### Candidates for a given longitudinal speed of sound among crystals of three elements

It is to be found which of 12 crystals of three elements reaches a longitudinal speed of sound of 6.33 km/s to within 0.20 km/s. For this, PBE calculations in CP2K are run on one candidate at a time. Each candidate is listed below with its mean atomic mass, which was known beforehand.

| candidate | structure | mean atomic mass (u) |
|---|---|---|
| NaScF4 | R-3m | 24 |
| Li3NbS4 | P-43m | 30 |
| Al4P3N | P-43m | 27 |
| BaLiH3 | cubic perovskite | 29 |
| CsPbI3 | cubic perovskite | 144 |
| GaPO4 | I-4 | 27 |
| InAlSb2 | P-4m2 | 96 |
| Al2PN | P3m1 | 25 |
| ZnHgS2 | R3m | 83 |
| TiVSi2 | Pmmm | 39 |
| ZnGeN2 | R-3m | 42 |
| KSnF3 | cubic perovskite | 43 |

Among crystals of three elements, a higher mean atomic mass has mostly been found together with a lower longitudinal speed of sound in earlier results. The choice of the next candidate is guided by this.

A first calculation was made for TiVSi2, giving 6.95 km/s. The last result lies above the target, which points to a crystal with a higher mean atomic mass. ZnGeN2, at 42 u, produces 6.41 km/s. With this result, the crystal sought is identified, and the search is stopped.